**Looking among crystals of three elements for one with the wanted maximum zone-centre phonon frequency without LO shift**

Among 12 crystals of three elements, I looked for one with a maximum zone-centre phonon frequency without LO shift of 524 cm⁻¹ to within 20 cm⁻¹. The calculations were done with PBE in VASP 6.6.1, one candidate at a time. For reference, these are the mean nearest-neighbour distances of the candidates, known from earlier calculations:

\begin{tabular}{lrr}
\hline
candidate & structure & mean nearest-neighbour distance (Å) \\
\hline
KPbCl3 & cubic perovskite & 3.0809 \\
AgReS4 & I4\_1/amd & 2.2184 \\
RbTaO3 & P4mm & 2.1096 \\
ZrTiO4 & P2\_12\_12 & 1.9671 \\
Cs2PtBr6 & Fm-3m & 2.8214 \\
Al2BiAs & P3m1 & 2.5682 \\
Li7AgO4 & P-43m & 2.0510 \\
NiAu2Pd & P4/mmm & 2.7139 \\
Cd3SeS2 & P3m1 & 2.5856 \\
AlIn3O6 & R3 & 2.0167 \\
Zn2CdTe3 & P3m1 & 2.7050 \\
K2Sn2O3 & R-3m & 2.3455 \\
\hline
\end{tabular}

In earlier results for crystals of three elements, the ones with a larger mean nearest-neighbour distance were mostly the ones whose maximum zone-centre phonon frequency without LO shift was lower, and that guided the order of the search. The first candidate was Zn2CdTe3, with a maximum zone-centre phonon frequency without LO shift of 177 cm⁻¹. That is too low, so the next candidate has a smaller mean nearest-neighbour distance: RbTaO3, with 2.1096 Å. It gave 600 cm⁻¹. A linear estimate from the last two results points to a mean nearest-neighbour distance of about 2.2166 Å. I took AgReS4, the nearest of those left with 2.2184 Å, and got 517 cm⁻¹. Since that is close enough to 524 cm⁻¹, this crystal is the one the search was meant to find, and the search ends after three runs.